The aim was to find the biaxial strain in the (001) plane at which the minimum direct gap of Si (diamond) reached 2.504 eV, within 0.007 eV. This was answered with LDA calculations in PySCF 2.15.1. The crystal structures had been relaxed with PBEsol beforehand. No runs were possible between or beyond the listed settings, which were -2.4, -1.6, -0.8 and 0 %.

The first run, at -2.4 %, gave 2.414 eV. With the first run already at the end of the available settings and its result too low, only one side was left to search. The run at -0.8 % followed and gave 2.506 eV.

The value lay within the tolerance, which ended the search. By interpolation, 2.504 eV itself corresponded to about -0.835 %.